## The biaxial strain in the (110) plane that gives RuSn2 (I4/mcm) a chosen density

Runs with PET-OMAD-S in UPET 0.3.1 search for the biaxial strain in the (110) plane that brings the density of RuSn2 (I4/mcm) to 9.66 g/cm³, within 0.02 g/cm³. Runs are possible only at -2, -1, 0, +1 and +2 %.

A first calculation at 0 % returns 9.77 g/cm³. So far the result is too high, and stretching a crystal usually lowers its density. That points to +2 %, which gives 9.54 g/cm³. A straight line through the last two runs reaches the target near +1.0 %. The nearest available setting is +1 %, which gives 9.65 g/cm³. This lies within the tolerance. Done in three runs.

All runs described above are listed below in the order they were made.

```
strain (%)  density (g/cm³)
0                      9.77
2                      9.54
1                      9.65
```